Target: a lattice parameter c of 5.984 Å for Ni2PdPtGe4 (Pm), within 0.006 Å, reached by adjusting the share of Ge replaced by Si. Each run is an r2SCAN calculation in VASP. Calculations are possible at 0, 25, 50, 75 and 100 % and at no other setting.

The search begins at 75 %, which gives 5.905 Å. This lies below the target. For a second point, the run at 100 % gives 5.866 Å.

A straight line through the last two runs reaches the target at about 24 %. The nearest available setting, 25 %, gives 5.983 Å. This is close enough to the target. The search was completed in three runs.